**A crystal with a chosen maximum zone-centre phonon frequency without LO shift among crystals of three elements**

We search 8 crystals of three elements for a maximum zone-centre phonon frequency without LO shift of 408.26 cm⁻¹, within 20.00 cm⁻¹, calculating one candidate at a time with PBEsol in Quantum ESPRESSO. The table lists the mean nearest-neighbour distance of every candidate, taken from earlier calculations.

\begin{tabular}{lr}
\hline
candidate & mean nearest-neighbour distance (Å) \\
\hline
KTlBr2 (P-3m1) & 3.270 \\
NaMoO2 (R-3m) & 2.159 \\
ZnPdF6 (R-3) & 1.940 \\
CdHgS2 (R3m) & 2.533 \\
In2TeSe (P4/mmm) & 3.140 \\
MgZnTe2 (P-4m2) & 2.679 \\
SrAg2Te2 (P-3m1) & 2.923 \\
Al4AsN3 (P-43m) & 2.011 \\
\hline
\end{tabular}

For crystals of three elements, previous calculations show a trend: as the mean nearest-neighbour distance rises, the maximum zone-centre phonon frequency without LO shift mostly falls. A larger mean nearest-neighbour distance therefore suggests a lower maximum zone-centre phonon frequency without LO shift.

The first candidate is KTlBr2, with a maximum zone-centre phonon frequency without LO shift of 126.39 cm⁻¹.

This is too low, so a crystal with a smaller mean nearest-neighbour distance is next: MgZnTe2, with 2.679 Å. It gives 275.60 cm⁻¹.

Based on a straight line through the last two values, the target lies at a mean nearest-neighbour distance of approximately 2.154 Å. The closest candidate not yet calculated is NaMoO2, at 2.159 Å, and its result is 634.86 cm⁻¹.

A straight line through the last two results puts the target at a mean nearest-neighbour distance of about 2.487 Å. Of the remaining candidates, CdHgS2 comes nearest, with 2.533 Å, and it gives 290.49 cm⁻¹.

No crystal meeting the condition was found in four runs. Taken together with the guiding rule, the results narrow the wanted mean nearest-neighbour distance to the interval between 2.159 Å and 2.533 Å. The untried candidates all lie outside it, so the search ends. The closest value obtained was 290.49 cm⁻¹, for CdHgS2.